### Search over strain along [100] under uniaxial stress for a chosen uniaxial stress in Ga3In2As3N2 (Imm2)

Aim: find the strain along [100] under uniaxial stress at which Ga3In2As3N2 (Imm2) has a uniaxial stress of 1.15 GPa, within 0.10 GPa. Calculations with PET-MAD-S 1.6 in UPET. Runs can be set up at -1, -0.5, +0.5 and +1 %. Intermediate settings are not possible.

Initial setting −1 %. Result: −1.20 GPa. With the value too low, −0.5 % is taken next, since more stretching needs more tensile stress. Obtained: −0.59 GPa.

A straight line through the last two runs reaches the target at about +0.93 %. Nearest available setting +1 %: 1.13 GPa. The target was 1.15 GPa, and this result is within tolerance. Done.